## Screening of crystals of two elements for a given bulk modulus

We sought the crystal among 12 crystals of two elements whose bulk modulus is 271 GPa, within 6 GPa. The bulk modulus was calculated for one candidate at a time with PW91 in Quantum ESPRESSO 7.5.

The following table reports, for each candidate, the volume per atom obtained in earlier calculations.

```
candidate          volume per atom (Å³)
AlSb (wurtzite)                    30.0
YN (rock salt)                     14.7
YIn3 (Cu3Au type)                  25.2
AuPt (CsCl type)                   16.8
YBi (rock salt)                    31.7
CoSi2 (fluorite)                   12.9
AuPt (WC type)                     16.7
HfN (rock salt)                    11.7
InN (rock salt)                    13.0
InP (wurtzite)                     26.5
InP (zinc blende)                  26.5
AlAs (wurtzite)                    23.5
```

In earlier results for crystals of two elements, crystals whose volume per atom is larger mostly have a lower bulk modulus. We rely on this trend when selecting candidates.

AuPt (CsCl type) was calculated first and gave a bulk modulus of 189 GPa.

Since the value was below the target, we chose a crystal with a smaller volume per atom. The choice was HfN, at 11.7 Å³, which gave 271 GPa.

It is therefore the crystal that was looked for. The search required two runs.